# Biaxial strain in the (001) plane as a control on the Fermi velocity of NbWMo2 (P2/m)

Using revTPSS in VASP, the biaxial strain in the (001) plane is varied until the Fermi velocity of NbWMo2 (P2/m) lies within 0.02 ×10⁵ m/s of 7.13 ×10⁵ m/s. The available settings were limited to -2, -1, 0, +1 and +2 %.

The first run, at +1 %, gives 7.25 ×10⁵ m/s. This is too high, and one run does not show which way to go, so a second run is made at +2 %. It gives 7.12 ×10⁵ m/s.

This is within the tolerance, and the search ends after two runs. For exactly 7.13 ×10⁵ m/s, interpolation between the runs gives about +1.92 %.